For Si3GeC6 (Cm), the biaxial strain in the (010) plane giving an in-plane stress of 7.40 GPa within 1.00 GPa is sought by calculation (r2SCAN, VASP 6.6.1). Only the following settings are open for runs: -2.4, -1.2, +1.2 and +2.4 %.

Initial setting -1.2 %. Result: -6.13 GPa. With the value too low, +2.4 % is taken next, since more stretching needs more tensile stress. Obtained: 6.84 GPa. The target was 7.40 GPa, and this result is within tolerance. Done.